To find the share of Si replaced by C at which Si3Ge (P-4m2) has a density of 4.096 g/cm³ (within 0.100 g/cm³), I ran a series of SCAN calculations in VASP 6.6.1. Runs are possible at 0, 33.3, 50, 83.3 and 100 % and at no other settings.

At 33.3 %, the calculation gives 3.811 g/cm³. This falls short of the target. To find out which direction raises it, a second run at 83.3 % was made, giving 4.919 g/cm³.

Linearly, the target would be reached at about 46 %. The nearest setting available is 50 %, and it yields 4.157 g/cm³. This meets the target within the tolerance. The search is complete after three runs.